# Searching crystals that contain silicon for a wanted density

To find which of 11 crystals that contain silicon comes within 0.200 g/cm³ of a density of 5.952 g/cm³, I ran PET-MAD-S 1.6 in UPET 0.3.1 for one candidate at a time. For every candidate, the mean atomic mass is known in advance:

| candidate | structure | mean atomic mass (u) |
|---|---|---|
| Zr3Si3N8 | R3 | 34 |
| Pt4Si3Ge3 | P-6m2 | 108 |
| Si3Ge5Pb2 | I-4m2 | 86 |
| Ti2NbVSi8 | C222 | 39 |
| CdAu2SiTe4 | I-42m | 131 |
| TiSi7C8 | P3m1 | 21 |
| Pd5SiSn | R3m | 97 |
| Cu2HgSiTe4 | I-42m | 108 |
| Ta3Si5Ge8 | Pmm2 | 79 |
| Ag2SiSn | Pmn2_1 | 91 |
| Si4Sn3C | Pmm2 | 60 |

Among crystals that contain silicon, a higher mean atomic mass has mostly gone with a higher density in earlier results. That guided the choice here.

The first candidate is CdAu2SiTe4, with a density of 7.038 g/cm³.

That is too high, so the next candidate has a lower mean atomic mass: Pt4Si3Ge3, at 108 u. It gives 10.650 g/cm³.

Against the rule of thumb, Pt4Si3Ge3 moved the value away from the target. The mean atomic mass evidently does not decide alone. I continued from there. Since the value is too high, the next choice is Ti2NbVSi8, whose mean atomic mass is lower at 39 u. The result is 4.705 g/cm³.

A linear estimate through the last two results puts the mean atomic mass at about 53 u. The nearest remaining crystal, Si4Sn3C at 60 u, gives 4.562 g/cm³.

Contrary to expectation from mean atomic mass, the result for Si4Sn3C lies further from the target. The search continues with another candidate. Since the value is too low, the next choice is Ta3Si5Ge8, whose mean atomic mass is higher at 79 u. The result is 5.934 g/cm³.

This crystal is the one being sought, so the search ends after five runs.